Selecting from crystals that contain carbon by mean nearest-neighbour distance

The target is a mean nearest-neighbour distance of 2.05 Å, within 0.02 Å. The candidates are 12 crystals that contain carbon. Each is calculated in turn with r2SCAN in VASP 6.6.1. The table below lists the known mean atomic mass of each candidate.

| candidate | structure | mean atomic mass (u) |
|---|---|---|
| ZrTa3C4 | R-3m | 85.26 |
| ZrTi6C2N5 | Cm | 33.75 |
| Y2Re4SiGeC2 | Amm2 | 104.74 |
| Si8GeSnC6 | Pm | 30.51 |
| Nb2SiC | Pmmn | 56.48 |
| Lu3InC | Pm-3m | 130.35 |
| Ru2Mo2CN3 | P3m1 | 56.01 |
| V4CN3 | Cmmm | 32.23 |
| HfSi7C8 | Pm | 29.45 |
| Zr4SeC2S | P-6m2 | 62.49 |
| Si3GeSnC3 | Pmm2 | 38.95 |
| LiCNO | R3m | 12.24 |

For crystals that contain carbon, mean atomic masses and mean nearest-neighbour distances mostly rise together in earlier results. So a higher mean atomic mass points to a larger mean nearest-neighbour distance. The choice follows this rule.

1. The first calculation is for Si3GeSnC3. It yields 1.98 Å.
2. Too low. The next candidate needs a higher mean atomic mass. We take Ru2Mo2CN3, at 56.01 u. The result is 2.04 Å.

This crystal is the one we were looking for. The search ends.